### Workflow record: density of NiPdRh4S8 (F-43m) controlled by pressure

This search looked for the pressure that brought the density of NiPdRh4S8 (F-43m) to 5.954 g/cm³, with a tolerance of 0.010 g/cm³, using PBE in VASP 6.6.1. Calculations could be carried out only at 0, 1.5, 3 and 6 GPa.

The search began at 0 GPa, which gave 5.813 g/cm³. The run left the value too low. As pressure raises the density, the setting was moved to 3 GPa, and the result was 5.952 g/cm³. The result lay close enough to the target of 5.954 g/cm³, so the search stopped here.